This section finds the biaxial strain in the (100) plane at which the density of In2CuAg3Sn2 (Pm) comes to 8.14 g/cm³, within 0.01 g/cm³, using calculations with PBE in VASP. Calculations are available only at 0, +0.8, +1.6 and +2.4 %.

The first run, at 0 %, gives 8.23 g/cm³. The value found up to this point is too high. Stretching a crystal usually lowers its density, so the search moves to +1.6 %, where the result is 8.14 g/cm³. That is close enough to the target of 8.14 g/cm³, and the search stops here.